This search covers 10 crystals that contain hafnium. The target is a mean nearest-neighbour distance of 2.1613 Å, within 0.0100 Å. MACE-MPA-0 calculations in MACE are run for one candidate at a time.

For every candidate, the mean atomic mass is known in advance. It is listed below.

```
candidate	structure	mean atomic mass (u)
Hf3TaN4	P4/mmm	97
HfTiSn2O6	Fm-3m	56
MgHf2ZnO6	R3	54
HfO2	fluorite	70
Ba3ZrHfO7	I4mm	66
HfGeO4	P2_1/c	53
HfNbSi2Ge2	C2	79
HfTaNb5N7	Cm	66
Hf2TaNbN4	Pmm2	86
LaHf2TaO8	I-4	67
```

The choice of candidates follows a trend seen in earlier results for crystals that contain hafnium. In these, a higher mean atomic mass usually comes with a larger mean nearest-neighbour distance.

1. We start with HfTaNb5N7. The calculation gives 2.1767 Å.
2. Too high, so we move to a lower mean atomic mass. The candidate is HfTiSn2O6, at 56 u. The calculation yields 2.1570 Å.

The tolerance is met by this crystal. The search took two runs in total.